# Finding the biaxial strain in the (0001) plane that gives Cr2Se3 (R-3) the mean nearest-neighbour distance we want

At what biaxial strain in the (0001) plane does the mean nearest-neighbour distance of Cr2Se3 (R-3) reach 2.5131 Å, to within 0.0020 Å? In this example we answer that question with PBE calculations in GPAW 26.7.0. Each calculation has to use one of the settings listed here: -1.2, 0, +1.2 and +2.4 %.

A first run at 0 % returns 2.5234 Å.

With the value currently too high, we can use the fact that stretching a crystal usually moves its atoms apart. This points us to −1.2 %, which gives 2.5127 Å.

That is close enough to the target of 2.5131 Å, and we can stop.

If we interpolate between runs, the value would be exactly 2.5131 Å at roughly −1.16 %.